Let's find which of 11 crystals that contain selenium reaches a longitudinal speed of sound of 2.874 km/s, within 0.070 km/s. The longitudinal speed of sound of each candidate comes from MACE-MPA-0 in MACE 0.3.16, one at a time. We can start from what earlier calculations tell us, namely the volume per atom of each candidate:

| candidate | volume per atom (Å³) |
|---|---|
| BeCd4Se5 (I-4) | 26.948 |
| AlGaIn2Se6 (Cm) | 25.436 |
| LiGa3As2Se2 (P-4m2) | 23.811 |
| Pb4Se3S (Pm-3m) | 29.544 |
| Ca4Se3O (Pm-3m) | 23.911 |
| Sn2SeO3 (R-3m) | 17.635 |
| Ge2Pb2Te3Se (Pmmm) | 30.354 |
| Pb6Te4SeS (Cmmm) | 33.294 |
| Ge2SeS3 (Imm2) | 20.682 |
| Hg2TeSe (P3m1) | 34.065 |
| Au4TeSe5 (I4/m) | 22.080 |

The choice is guided by earlier results for crystals that contain selenium, in which a larger volume per atom mostly came with a lower longitudinal speed of sound.

The first candidate is Ge2Pb2Te3Se, which gives 3.326 km/s.

The result is above the target, so we pick a crystal with a larger volume per atom, namely Pb6Te4SeS at 33.294 Å³, and get 2.890 km/s.

This result falls within the tolerance, which makes this crystal the one being looked for.